**Strain along [100] under uniaxial stress required for a target density in Cr2Al (I4/mmm)**

To find the strain along [100] under uniaxial stress giving Cr2Al (I4/mmm) a density of 5.932 g/cm³ (tolerance 0.005 g/cm³), a series of r2SCAN+rVV10 calculations was run in the unnamed plane-wave code. Permitted settings for the runs: -2, -1, 0, +1 and +2 %.

The first run, at 0 %, gives 5.906 g/cm³. Stretching a crystal usually lowers its density, and the value so far is too low. The next run accordingly uses −1 % and yields 5.933 g/cm³. This is within the tolerance, and the search ends.